Reaching a set minimum direct gap in HfO2 (I4_1/amd) by changing the biaxial strain in the (001) plane

Target: a minimum direct gap of 4.966 eV for HfO2 (I4_1/amd), with a tolerance of 0.020 eV. We vary the biaxial strain in the (001) plane and calculate each case with PW91 in ABINIT. Before these calculations, the structures had been relaxed with PBE. The settings we can actually compute are -3, -2, -1 and 0 %, and no others.

The first calculation is at −3 %, and it gives 5.081 eV. The first run used an end of the available range and gave a value above the target. Only settings on one side remain, so −2 % is run next. It gives 4.958 eV. That is inside the tolerance. No further runs are needed. An interpolation between the runs puts the exact target, 4.966 eV, near −2.07 %.